### Finding the biaxial strain in the (0001) plane at which Mg2SiGeO6 (R3) reaches a target strain normal to the plane

At what biaxial strain in the (0001) plane is the strain normal to the plane of Mg2SiGeO6 (R3) 1.190 %, to within 0.100 %? We find out with rigid-ion Morse calculations in LAMMPS. Runs are possible only at -2, -1, +1 and +2 %.

The first try uses -1 % and yields 0.555 %. The current result is too low. It is known that a crystal that is stretched in a plane usually gets thinner across it. This points to -2 %, which gives 1.129 %. With this result inside the tolerance, the search ends. It takes two runs in all.